The aim here is to find the share of B replaced by Ga for which BP (zinc blende) has a Young's modulus of 262 GPa, to within 10 GPa. Calculations were carried out with VASP 6.6.1 at the PBEsol level. Runs are available at 0, 25, 50, 75 and 100 % and at no other settings.

At 0 %, the calculated value is 371 GPa.

Since the first run was made at an extreme setting and the value obtained was too high, the remaining settings all lie on one side. Of these, 25 % is the next, and it gives 266 GPa.

This lies within the tolerance, and the search ends here.